The task is to find which of 17 crystals that contain chlorine comes to a transverse speed of sound of 2.227 km/s, allowing 0.050 km/s. The candidates are calculated with PBE in Quantum ESPRESSO 7.5, one at a time. Before the search starts, the mean atomic mass of each candidate is known. The values are given below.

| candidate | mean atomic mass (u) |
|---|---|
| CsRbClF (P4mm) | 68.2 |
| TlCl (rock salt) | 119.9 |
| Li4AgCl5 (I4/mmm) | 31.3 |
| K2AlAgCl6 (Fm-3m) | 42.6 |
| Cs2Rb2PCl (R-3m) | 83.9 |
| Cs2CdCl2F2 (I4/mmm) | 69.6 |
| SrPbCl4 (R-3m) | 72.8 |
| KCl (rock salt) | 37.3 |
| Cd4P6ICl (C2) | 66.5 |
| RbKCl2 (P4/mmm) | 48.9 |
| CsCaCl3 (cubic perovskite) | 55.9 |
| K2ReCl6 (Fm-3m) | 53.0 |
| TlCl (CsCl type) | 119.9 |
| Cs2Ca2BrCl5 (I4/mmm) | 60.3 |
| Li2BrCl (P4/mmm) | 32.3 |
| Cs2CdCl4 (I4/mmm) | 74.3 |
| BaSrCl2F2 (Imma) | 55.6 |

Earlier results for crystals that contain chlorine show that those with a higher mean atomic mass mostly have a lower value of the transverse speed of sound. This was used to guide the choice of candidates.

1. The first candidate is CsCaCl3, and its transverse speed of sound comes out as 2.174 km/s.
2. Since the result is below the target, a crystal with a lower mean atomic mass is chosen next. This is K2ReCl6, whose mean atomic mass is 53.0 u, and it gives 1.412 km/s.
3. Against the rule of thumb, K2ReCl6 gives a value further from the target. So the mean atomic mass is only a rough guide, and more candidates are tried. Since the result is below the target, a crystal with a lower mean atomic mass is chosen next. This is Li2BrCl, whose mean atomic mass is 32.3 u, and it gives 2.519 km/s.
4. The last two results give a straight line. The target lies at a mean atomic mass of about 37.8 u. Of the candidates left, KCl is closest (37.3 u). It gives 2.217 km/s.

The result is within the tolerance, which means this crystal is the answer, found after four runs.